Exercise: choosing among crystals of space group I-42m by lattice parameter a

Among 8 crystals of space group I-42m, we seek a lattice parameter a of 6.26 Å, within 0.02 Å. Each trial is one PBEsol+D3(BJ) calculation in GPAW. The table below lists the mean atomic mass of each candidate, known in advance.

```
candidate   mean atomic mass (u)
Cu2ZnSnSe4                  78.4
ZnCu2GeS4                   49.2
In2CdSnAs4                  95.1
Mg2AlAuTe4                  97.9
In2CdSe4                    94.0
In2CdSnP4                   73.1
CdCu2GeSe4                  78.5
CdCu2SnSe4                  84.3
```

Earlier results for crystals of space group I-42m show mean atomic mass and lattice parameter a mostly rising together: a higher mean atomic mass, a larger lattice parameter a. The next candidate is chosen accordingly.

First, Cu2ZnSnSe4. Its lattice parameter a comes out as 5.60 Å. To bring the value up, we choose a higher mean atomic mass. Mg2AlAuTe4 has 97.9 u and gives 6.25 Å. Its value matches 6.26 Å within the tolerance, so this is the crystal looked for.